The target is a transverse strain of −0.12 % for TiAlWC (P-6m2), within 0.02 %. The setting to vary is strain along [1-100] under uniaxial stress. Each run uses r2SCAN in VASP. The settings at which a calculation may be performed are restricted to -1, -0.5, +0.5 and +1 %.

The first result is 0.12 %. It comes from the run at −0.5 %. So far the result was too high. It is known that a crystal that is stretched in one direction usually shrinks across it. That pointed to +1 % as the next setting. The run gave −0.24 %. A linear estimate from the last two runs points to about +0.50 %. The run at +0.5 % is the nearest possible. Its value is −0.12 %. This is within the tolerance. The search ends here.